We look for the biaxial strain in the (10-10) plane that brings the volume per atom of MgCdS2 (R3m) to 24.215 Å³ (tolerance 0.060 Å³), calculating with PBEsol in VASP. The calculations can be run at -3, -1.5, 0, +1.5 and +3 % and at no other settings.

The first run, at 0 %, gives 23.639 Å³.

Stretching a crystal usually gives it more volume. With the value so far too low, the search continues at +1.5 %, which yields 23.953 Å³.

A straight line through the two latest runs hits the target near +2.8 %, so the next run is at +3 %. It gives 24.255 Å³.

This meets the target of 24.215 Å³ within tolerance, and the search ends after three runs in total.